## Finding the biaxial strain in the (001) plane at which Pb5Te4S (I4/mmm) reaches a given density

At which biaxial strain in the (001) plane does the density of Pb5Te4S (I4/mmm) reach 7.71 g/cm³, within 0.02 g/cm³? AM05 calculations in SIESTA 5.4.2 answer this. Calculations are available only at the following settings: -1, 0, +1 and +2 %.

A first run is made at 0 %. It gives 8.00 g/cm³. The result is too high, and because stretching a crystal usually lowers its density, the next setting is +2 %. It yields 7.71 g/cm³. The target of 7.71 g/cm³ is thus met within the tolerance, and the search stops here.